This search goes through 9 crystals that contain aluminium looking for an elastic constant C11 of 107.61 GPa within 7.00 GPa. The elastic constant C11 of each candidate comes from a separate PET-MAD-S 1.6+D3(BJ) calculation in UPET 0.3.1. Earlier calculations give the formation energy of all candidates, collected in the following table.

| candidate | structure | formation energy (eV/atom) |
|---|---|---|
| Al4GaAsP4 | R3m | −0.65 |
| Al3GaPN3 | P6_3mc | −1.07 |
| Al2CS | R3m | −0.63 |
| Al2SbAs | P-4m2 | −0.38 |
| GaAlAs2 | P3m1 | −0.51 |
| AlN | wurtzite | −1.69 |
| Al4GaInAs6 | P3m1 | −0.51 |
| Al5Sb4As | I-4 | −0.29 |
| Al2SeS | P6_3mc | −0.93 |

In earlier results for crystals that contain aluminium, the elastic constant C11 was mostly lower where the formation energy was higher. We use that to pick the next candidate. We start with Al4GaInAs6, which gives 121.82 GPa. That is too high, so we move to a crystal with a higher formation energy: Al2SbAs, at −0.38 eV/atom. It gives 110.02 GPa. That matches 107.61 GPa within the tolerance, so this crystal is the one, found after two runs.